### Searching crystals that contain molybdenum for a given minimum direct gap

We look among 15 crystals that contain molybdenum for one whose minimum direct gap is 0.42 eV, to within 0.07 eV. Each candidate is calculated separately with PBE in CP2K 2026.2. Structure relaxation was done separately, with rev-vdW-DF2.

Each candidate with its mean atomic mass, which we already have:

| candidate | structure | mean atomic mass (u) |
|---|---|---|
| WMo3Te6S2 | Imm2 | 108.45 |
| WMo3Te4Se4 | Pm | 108.16 |
| WMo2S6 | P3m1 | 63.12 |
| WMoO4 | P-6m2 | 57.30 |
| WMo3Te4S4 | Pm | 92.53 |
| WMoTe4 | Pmmn | 131.70 |
| WMoO6 | Amm2 | 46.97 |
| WMoTe2Se2 | P-6m2 | 115.49 |
| WMoO6 | Pm | 46.97 |
| WMoS4 | P-6m2 | 68.01 |
| WMoO6 | Pmc2_1 | 46.97 |
| Mo2SeS3 | P3m1 | 61.18 |
| WMoSe4 | P-6m2 | 99.28 |
| MoTe2 | P6_3/mmc | 117.05 |
| W2Mo2Te7Se | P3m1 | 127.65 |

Earlier results for crystals that contain molybdenum show that those with a higher mean atomic mass mostly have a smaller minimum direct gap. That guides the choice here.

1. Starting with WMo3Te6S2, we get a minimum direct gap of 0.54 eV.
2. Too high, so we go to a higher mean atomic mass: WMoTe2Se2 (115.49 u), which gives 0.43 eV.

That matches the target of 0.42 eV, so this crystal is the one, found after two runs.